Which strain along [001] under uniaxial stress gives TiGa5Co (P4/mmm) a mean nearest-neighbour distance of 2.540 Å, within 0.001 Å? Runs with PBE in GPAW are used to find it. Runs are available only at -2, -1, 0, +1 and +2 %.

Starting at +2 %, the calculation gives 2.551 Å. So far the result is too high. Because stretching a crystal usually moves its atoms apart, the search moved to 0 %. That run gave 2.544 Å. A straight line through the last two runs reaches the target at about −1.1 %. The nearest available setting is −1 %. It gives 2.541 Å. The target of 2.540 Å is reached within the tolerance. The search ends here after three runs.